## Target Fermi velocity of TiS2 (CdI2 type) via control of shear strain between [1-100] and [11-20]

The question is at which shear strain between [1-100] and [11-20] the Fermi velocity of TiS2 (CdI2 type) equals 2.912 ×10⁵ m/s, to within 0.006 ×10⁵ m/s. It is answered by rev-vdW-DF2 calculations carried out in VASP. Runs are available only at the following settings: 0, +1.5, +3 and +4.5 %.

Starting at +1.5 %, the result is 2.932 ×10⁵ m/s.

The value is too high, and the direction of change is not yet known. A second run at +3 % gives 2.971 ×10⁵ m/s.

The opposite direction is required. At 0 %, the value is 2.914 ×10⁵ m/s.

The tolerance is met. No further runs are made.